### A computational search of crystals that contain vanadium for a specified density

Using vdW-DF-cx in SIESTA 5.4.2, we calculate the density of 14 crystals that contain vanadium in sequence until one reaches 2.71 g/cm³ within 0.30 g/cm³. The following table gives the known mean atomic mass of every candidate.

| candidate | mean atomic mass (u) |
|---|---|
| ScVCl6 (P-31m) | 38.57 |
| LiVO3 (R-3) | 21.18 |
| VWMoS6 (Cm) | 58.12 |
| NbV (Cmmm) | 71.92 |
| VFe (CsCl type) | 53.39 |
| VRu (CsCl type) | 76.01 |
| ZrV (Cmmm) | 71.08 |
| TaVO5 (P2_1/m) | 44.56 |
| Ta2VC3 (P-6) | 74.81 |
| VSnS4 (P2/m) | 49.65 |
| VMo (Cmmm) | 73.45 |
| V3Ag2TeS6 (P-62m) | 57.38 |
| Ta2VN3 (P-6) | 75.81 |
| ZrVSiGe (Pmm2) | 60.72 |

Among crystals that contain vanadium, previous calculations indicate that those with a higher mean atomic mass tend to have a higher density. The search uses this trend. The first candidate is VRu, with a density of 9.51 g/cm³. To lower the result, the search moves to a lower mean atomic mass with ScVCl6 (38.57 u), which gives 2.58 g/cm³. No further candidates need to be examined, since this crystal meets the tolerance.